We have 9 films with (110) faces that contain calcium and want the one whose work function is 2.83 eV, give or take 0.04 eV. Each candidate is calculated separately with PBE in VASP. Here are the mean nearest-neighbour distances of the candidates, taken from calculations done before:

| candidate | crystal structure | film | mean nearest-neighbour distance (Å) |
|---|---|---|---|
| CaLiMg2(110) | P4/mmm | 10.2 Å | 3.1013 |
| Ca2LiMg(110) | Heusler | 11.2 Å | 3.3232 |
| CaB6(110) | Pm-3m | 11.7 Å | 1.8571 |
| CaAl2C2(110) | P2/m | 7.5 Å | 2.0489 |
| Ca4Mg6Si5(110) | – | 11 Å, Ca at the surface | 2.7609 |
| SrCa(110) | P4/mmm | 14.4 Å | 4.0116 |
| Ca2Li(110) | – | 7 Å, Ca at the surface | 2.9770 |
| CaMg3Cd2(110) | – | 8 Å, Ca at the surface | 2.9668 |
| CaLi2Si(110) | P4/mmm | 10.0 Å | 2.7174 |

What helps in picking candidates is that, for films with (110) faces that contain calcium, earlier results mostly pair a larger mean nearest-neighbour distance with a smaller work function.

I started with Ca2Li(110), which gives 3.54 eV. That is too high, so the next candidate should have a larger mean nearest-neighbour distance: Ca2LiMg(110), with 3.3232 Å. It gives 2.96 eV. Too high. A larger mean nearest-neighbour distance should help, so SrCa(110) is next, with a mean nearest-neighbour distance of 4.0116 Å, and it gives 2.65 eV. Here is where things stand after three runs: no match. The rule we searched by, together with what the runs gave, puts the mean nearest-neighbour distance of the wanted crystal somewhere from 3.3232 Å to 4.0116 Å. None of the remaining untried candidates sits in that range. Of everything computed, Ca2LiMg(110) came nearest, with 2.96 eV.